## Screening crystals that contain titanium for a given maximum zone-centre phonon frequency without LO shift

Search over 11 crystals that contain titanium for a maximum zone-centre phonon frequency without LO shift of 613 cm⁻¹, within 10 cm⁻¹. Method: PET-OMat-S. Program: UPET. One candidate per run. The table below gives the volume per atom of every candidate. These values come from earlier calculations.

<table>
<tr><th>candidate</th><th>volume per atom (Å³)</th></tr>
<tr><td>TiCrS4 (Cmmm)</td><td>18.63</td></tr>
<tr><td>TiNb3N4 (Pmm2)</td><td>10.63</td></tr>
<tr><td>HfTi2Si3 (Cmmm)</td><td>15.78</td></tr>
<tr><td>HfTiSe4 (Cmmm)</td><td>24.72</td></tr>
<tr><td>Ti2V2PdSi3 (Pm)</td><td>14.70</td></tr>
<tr><td>Ti2Al3Co3 (P-4m2)</td><td>13.35</td></tr>
<tr><td>ZrTiPdSi3 (Amm2)</td><td>16.04</td></tr>
<tr><td>TiZnN2 (P3m1)</td><td>10.87</td></tr>
<tr><td>Ti2TaRu3Ge3 (Amm2)</td><td>15.34</td></tr>
<tr><td>TiAl6W (P4/mmm)</td><td>15.43</td></tr>
<tr><td>TiNbC2 (P-6m2)</td><td>11.31</td></tr>
</table>

For crystals that contain titanium, earlier results indicate that the maximum zone-centre phonon frequency without LO shift is mostly lower where the volume per atom is larger. The search uses this to decide which candidate to try.

Run 1 is Ti2TaRu3Ge3. Its maximum zone-centre phonon frequency without LO shift comes out as 308 cm⁻¹. Too low, so the search moves to a smaller volume per atom. TiNb3N4 has 10.63 Å³ and gives 665 cm⁻¹. The last two results, joined by a straight line, point to a volume per atom of about 11.32 Å³. TiNbC2, at 11.31 Å³, is the closest left. It gives 654 cm⁻¹. This is too high. The next candidate is Ti2Al3Co3, whose volume per atom is larger, at 13.35 Å³. It gives 421 cm⁻¹. The search ended without a match after four runs. The results so far and the search rule place the wanted volume per atom between 11.31 Å³ and 13.35 Å³. None of the untried candidates falls in that range. The closest result was that of TiNbC2, with 654 cm⁻¹.